**Pb6Te2SeS3 (C2/m): setting the minimum direct gap by varying the biaxial strain in the (100) plane**

A minimum direct gap of 0.606 eV, within 0.004 eV, is targeted for Pb6Te2SeS3 (C2/m) by varying the biaxial strain in the (100) plane. All runs were made in VASP 6.6.1 with PBE. The available settings are limited to -1, -0.5, 0, +0.5 and +1 %.

The first run, at -1 %, gives 0.535 eV. A result that is too low at the edge of the range leaves only one direction open. Accordingly, -0.5 % was chosen next, giving 0.564 eV. A linear estimate from the last two runs puts the target at about +0.22 %. The closest setting available, 0 %, was used and gives 0.588 eV. A straight line through the last two runs reaches the target at about +0.38 %. The nearest available setting is +0.5 %, which gives 0.605 eV. With this, the tolerance is satisfied and the search was stopped.

The table below lists every run mentioned above, in the sequence in which the runs were made.

```
strain (%)  minimum direct gap (eV)
-1                            0.535
-0.5                          0.564
0                             0.588
0.5                           0.605
```